We searched 12 crystals that contain magnesium for one with a minimum direct gap of 2.745 eV, to within 0.100 eV. Candidates were calculated one after the other with LDA in Quantum ESPRESSO 7.5. Before these calculations, the structures were relaxed with a different method, r2SCAN.

The table below lists the mean atomic mass of each candidate, which is already known.

| candidate | mean atomic mass (u) |
|---|---|
| MgGe2O5 (P-1) | 31.2 |
| Y2MgO4 (I4/mmm) | 38.0 |
| CaMg3Se4 (Cm) | 53.6 |
| MgZn2CdSi2O8 (C2) | 32.3 |
| MgHfAl2O6 (P4/mmm) | 35.3 |
| CaMg2Bi2 (P-3m1) | 101.3 |
| MgSc2O4 (I4/mmm) | 25.5 |
| MgCdSe2 (P-3m1) | 73.7 |
| MgZn3O4 (Pmc2_1) | 35.6 |
| MgZn2Se2S (Imm2) | 57.5 |
| LaMgInO4 (I4mm) | 48.9 |
| MgCdSe2 (P3m1) | 73.7 |

In earlier results for crystals that contain magnesium, the mean atomic mass and the minimum direct gap mostly move in opposite directions, so that a higher mean atomic mass goes with a smaller minimum direct gap. We use this to pick candidates.

The first candidate is MgZn2CdSi2O8, whose minimum direct gap comes out as 2.632 eV.

Too low a value calls for a lower mean atomic mass. The next candidate is MgGe2O5, at 31.2 u, and it gives 2.762 eV.

This crystal therefore meets the requirement, and no further candidates need to be calculated.